Finding the strain along [11-20] under uniaxial stress that gives YAgGe (P-62m) the wanted mean nearest-neighbour distance

Calculations with SIESTA at the PBE level are employed to determine the strain along [11-20] under uniaxial stress at which the mean nearest-neighbour distance of YAgGe (P-62m) equals 2.8315 Å within 0.0020 Å. It should be kept in mind that the available settings are limited to -3, -2, -1 and 0 %.

Starting at -2 %, one obtains 2.8059 Å. The result so far was too low, and since stretching a crystal usually moves its atoms apart, the next run used -1 %, which gave 2.8199 Å. On a linear estimate the target lies at about -0.2 %, and at 0 %, the nearest setting available, one obtains 2.8326 Å. Since this meets the target of 2.8315 Å within the tolerance, the search ended here, having required three runs in all.